Which of 11 films that contain lithium has an ionisation energy of 6.672 eV, within 0.050 eV? To answer this, we calculate the ionisation energy with r2SCAN+rVV10 in VASP 6.6.1, one candidate at a time. These calculations start from structures that had been relaxed with PBEsol, not with the method used for the values themselves. Earlier calculations already give the band gap of each candidate, as listed in the table below.

| candidate | crystal structure | film | band gap (eV) |
|---|---|---|---|
| Li2Ga2S3O(11-20) | – | 8 Å, O at the surface | 2.709 |
| LiBr(10-10) | wurtzite | 7.2 Å | 5.779 |
| LiHC2O2(010) | P-1 | 14.1 Å | 3.395 |
| Li3Ag2I5(001) | – | 15 Å, Ag at the surface | 1.331 |
| LiI(001) | – | 15 Å, Li at the surface | 5.055 |
| Na2LiN3O6(010) | Imm2 | 5.1 Å | 2.771 |
| Li2Ga2TeS3(11-20) | – | 8 Å, Te at the surface | 2.086 |
| LiGaS2(11-20) | – | 8 Å, S at the surface | 2.568 |
| Li2Ga2SeS3(11-20) | – | 8 Å, Se at the surface | 2.400 |
| Li2SnO3(100) | Cmc2_1 | 10.1 Å | 2.837 |
| Li2AlGaO4(010) | C2/m | 5.7 Å | 3.627 |

The choice is guided by earlier results for films that contain lithium. In these, a larger band gap mostly comes with a higher ionisation energy.

First we calculate Li2Ga2TeS3(11-20) and obtain 6.054 eV.

Below the target: a larger band gap is needed, and LiHC2O2(010), at 3.395 eV, gives 6.638 eV.

Since the result lies within the tolerance of the target, this is the crystal we were searching for.